We look for the biaxial strain in the (100) plane that brings the maximum zone-centre phonon frequency without LO shift of BaTiO3 (P4mm) to 554.2 cm⁻¹, within 2.0 cm⁻¹, calculating each setting with PBEsol in the unnamed code. We can only run the calculations at 0, +0.8, +1.6 and +2.4 %.

The search opens with a run at 0 %, which gives 520.5 cm⁻¹. The value from the first run, made at the extreme setting, is too low. With only one direction left, we take +1.6 % next. The result is 541.0 cm⁻¹. Following a straight line through the two latest results, the target should lie near +2.63 %. The run at +2.4 %, the nearest setting, gives 555.3 cm⁻¹. The result matches the target within the tolerance, so we stop here.